Calculations with HSE06 in VASP 6.6.1, one candidate at a time, look for a minimum direct gap of 2.586 eV within 0.200 eV among 14 crystals that contain aluminium. Prior structure relaxation: PBEsol. Each candidate with its mean atomic mass, known beforehand:

```
candidate    structure  mean atomic mass (u)
Al4SbAs3            Cm                  56.8
LiAlO2            R-3m                  16.5
ScAl2Ga3As6       P3m1                  63.1
AlInCu2O4         P2/m                  41.6
Al2BSb2As        I-4m2                  63.9
LaYAl2O6           R32                  37.8
Sc2Al2GaSb5       Imm2                  82.2
ScAl5N6           C2/m                  22.0
Al4SbAs2P         Pmm2                  51.3
Al3In3AsP5        P3m1                  54.6
ScAlIn2O6           R3                  39.8
Al5GaN6             R3                  24.1
Al6As5P           P3m1                  47.3
AlGa4As3P2         R3m                  59.3
```

For crystals that contain aluminium, earlier results link a higher mean atomic mass mostly to a smaller minimum direct gap. The choice of candidates follows this. First candidate: LiAlO2, 8.446 eV. Above the target, so a higher mean atomic mass is tried next. Al2BSb2As, at 63.9 u, gives 0.757 eV. A straight line through the last two results puts the target at a mean atomic mass of about 52.6 u. Nearest among those left is Al4SbAs2P (51.3 u), giving 1.427 eV. The last two results, joined linearly, point to a mean atomic mass of about 29.5 u. Of those left, Al5GaN6 is closest (24.1 u). Result 5.116 eV. Linear estimate: mean atomic mass of about 42.8 u. Closest remaining candidate AlInCu2O4 (41.6 u) gives 2.669 eV. This crystal is the one looked for, and the search ends here.